Among 11 crystals that contain molybdenum, we looked for a minimum direct gap of 1.153 eV to within 0.080 eV, calculating one candidate at a time with r2SCAN in the unnamed plane-wave code. Before these calculations, all structures had already been relaxed with rVV10. We used the known mean atomic mass of the candidates, listed here.

```
candidate	structure	mean atomic mass (u)
WMo3Te8	P-6m2	124
CrMoO6	Pm	30
WMoTe4	Pmma	132
WMoO6	Amm2	47
MoO3	Pnma	36
Mo2Te3Se	P3m1	109
WMo3O12	Pm	41
WMo3Te8	Imm2	124
MoSnS4	P-6m2	57
MoO3	P2_1/m	36
WMoTe3S	C2/m	116
```

Earlier results had shown that, for crystals that contain molybdenum, the mean atomic mass and minimum direct gap mostly move in opposite directions, a higher mean atomic mass going with a smaller minimum direct gap. This informed the choice.

First calculated was WMo3O12, with a minimum direct gap of 2.625 eV. Since the result was too high, we chose Mo2Te3Se, with a higher mean atomic mass (109 u). Its result was 0.468 eV. The value was below the target. We moved to a lower mean atomic mass and took MoSnS4 (57 u), which gave 1.122 eV. The result was within the tolerance, and the search ended with this crystal.